### Finding the biaxial strain in the (001) plane that gives Cd2Hg3Te3Se2 (Imm2) a chosen density

Using Stillinger-Weber in LAMMPS 22 Jul 2025, we vary the biaxial strain in the (001) plane for Cd2Hg3Te3Se2 (Imm2) until its density comes to 7.052 g/cm³, within 0.020 g/cm³. We can run the calculations at -3, -1.5, 0, +1.5 and +3 %, and at no other settings.

We start at +1.5 % and obtain 7.150 g/cm³.

The current result is too high. We know that stretching a crystal usually lowers its density, so we move to +3 %, and the value there is 7.064 g/cm³.

This result is close enough to 7.052 g/cm³, so we stop here.